Finding the biaxial strain in the (001) plane that gives Pd3Sn (Cu3Au type) a chosen mean nearest-neighbour distance

For Pd3Sn (Cu3Au type), the question is at which biaxial strain in the (001) plane the mean nearest-neighbour distance reaches 2.75 Å, within 0.01 Å. Calculations with HSE06 in the unnamed plane-wave code answer it one run at a time. It helps to keep in mind that the calculations cover just -3, -2, -1 and 0 %, and nothing beyond these settings.

We begin at 0 %, which gives 2.83 Å.

With the current result too high, physics offers a clear hint: stretching a crystal usually moves its atoms apart. Following that hint, the search moves to -2 %, which gives 2.77 Å.

If the result changed in a straight line, the target would lie at about -2.7 %. The run at -3 %, the nearest available setting, gives 2.74 Å.

That result lies within the tolerance, and the search ends here, after three runs.

A summary of all these runs, in the order in which they were made, is given in the table.

| strain (%) | mean nearest-neighbour distance (Å) |
|---|---|
| 0 | 2.83 |
| -2 | 2.77 |
| -3 | 2.74 |